For FeSe2 (Pnnm), I searched for the strain along [001] under uniaxial stress that sets its band gap to 0.40 eV, within 0.01 eV, using LDA in GPAW 26.7.0. The settings available to me were limited to -2, -1, 0, +1 and +2 %.

My first run, at 0 %, gives 0.32 eV.

Since the value is too low and one run cannot show the direction, I added a run at −1 %. It gives 0.26 eV.

Drawing a straight line through the last two results, I expect the target near +1.3 %. I ran the closest available setting, +1 %, and got 0.37 eV.

Fitting a straight line to the last two runs points to about +1.5 %. The nearest setting, +2 %, gives 0.42 eV.

No available setting meets the target of 0.40 eV within the tolerance. It sits between the results for +1 % and +2 %, which are neighbours, and the nearer one is +2 % at 0.42 eV. Interpolating linearly between the two puts the target at about +1.6 %.

Here is the full record of those runs, in the order they were made.

```
strain (%)  band gap (eV)
0                    0.32
−1                   0.26
1                    0.37
2                    0.42
```